Finding the biaxial strain in the (100) plane that gives Pb6Te5Se (C2/m) a chosen mean nearest-neighbour distance

At what biaxial strain in the (100) plane does the mean nearest-neighbour distance of Pb6Te5Se (C2/m) come to 3.2394 Å, give or take 0.0020 Å? This search answers the question with PBE calculations run in VASP. Runs are available at -1.2, 0, +1.2 and +2.4 % and at no other settings.

The search opens with a run at 0 %, which gives 3.2209 Å.

The value obtained so far is too low. Since stretching a crystal usually moves its atoms apart, the next run uses +2.4 %, which gives 3.2380 Å. That is within the tolerance, and the search stops here, after two runs in total.